For AlGa3O6 (Cm), the lattice parameter c should reach 5.74 Å, within 0.05 Å. The share of Ga replaced by In needed is found with r2SCAN in the unnamed plane-wave code. The choice is limited to 0, 33.3, 66.7 and 100 %, since runs are possible only there.

The first run, at 100 %, gives 6.70 Å. At the first setting, which lies at one end of those available, the value is too high. It follows that the next candidate is 66.7 %. This run gives 6.67 Å. The last step went the right way but not far enough, so the next run is at 33.3 %. It gives 5.92 Å. Continuing in the same direction, a run at 0 % gives 5.77 Å. The search therefore ends, since the result is within the tolerance.